The pressure is sought at which the lattice parameter a of Na2S (antifluorite) reaches 6.37 Å, within 0.02 Å. This is answered by calculations with PBEsol in VASP. Only the settings 0, 2, 4 and 8 GPa are available for runs.

A first run at 0 GPa gives 6.49 Å. The present value is too high. The side to search is set by a known relation: pressure usually shortens the lattice parameters. Accordingly 4 GPa is used. It yields 6.27 Å. The last two runs are joined by a straight line. It meets the target at about 2.2 GPa. At 2 GPa, the nearest setting, 6.37 Å is found. With this, the tolerance is met after three runs. No further runs are made.